Strain along [0001] under uniaxial stress and the volume per atom of TaNbN (P3m1)

Search log for TaNbN (P3m1): which strain along [0001] under uniaxial stress gives a volume per atom of 13.296 Å³, with a tolerance of 0.004 Å³? Each point is a PBEsol calculation in VASP. Available settings for the runs: -1, -0.5, 0, +0.5 and +1 %, and no others.

A first run is made at 0 % and gives 13.316 Å³. With the value too high and the fact that stretching a crystal usually gives it more volume, -1 % is the next setting to run. It yields 13.273 Å³.

Drawing a straight line through the two latest results puts the target at about -0.47 %, so -0.5 % is used as the nearest available setting. Result: 13.294 Å³. Close enough to 13.296 Å³. Done after three runs.

The table below collects every run so far, in order of execution.

| strain (%) | volume per atom (Å³) |
|---|---|
| 0 | 13.316 |
| -1 | 13.273 |
| -0.5 | 13.294 |